### A search over strain along [1-100] under uniaxial stress for a chosen volume per atom of TiSiC2 (R3m)

The aim was to find the strain along [1-100] under uniaxial stress at which the volume per atom of TiSiC2 (R3m) reached 11.534 Å³, within 0.009 Å³. This was done with PBEsol calculations in ABINIT. Only the settings -1, 0, +1 and +2 % were available for the runs.

Starting at 0 %, the first result was 11.598 Å³.

The result up to this point had been too high. As stretching a crystal usually gives it more volume, −1 % lay on the side that should correct this, and it gave 11.537 Å³.

This met the target within the tolerance, which concluded the search.